The target is a density of 3.74 g/cm³ for MgCu2SnS4 (P-3m1), within 0.02 g/cm³, and the setting to be found is the pressure. All runs use PBE in VASP. Only the settings 0, 2, 4 and 6 GPa can be used for the calculations.

At 0 GPa, the first calculation gives 3.56 g/cm³.

So far the result is too low. It is known that pressure raises the density, and this points to 4 GPa as the next setting. That run gives 3.90 g/cm³.

A linear estimate from the last two runs puts the target at about 2.1 GPa. We run the nearest available setting, 2 GPa, and get 3.74 g/cm³.

This meets the tolerance, and no further runs are needed.